Finding the share of Al replaced by Cu that gives Al (fcc) a target Young's modulus

The task is to find the share of Al replaced by Cu at which Al (fcc) has a Young's modulus of 119.29 GPa, to within 3.00 GPa. The calculations use r2SCAN in the unnamed code. The available settings are 0, 25, 75 and 100 %, and no others can be used for a run.

Our first calculation is at 0 %. It gives 102.83 GPa.

The first run used a setting at one end of the range, and its value came out too low. That leaves only settings on one side, so the next run uses 25 %, which gives 118.13 GPa.

That is within the tolerance, and the search ends here.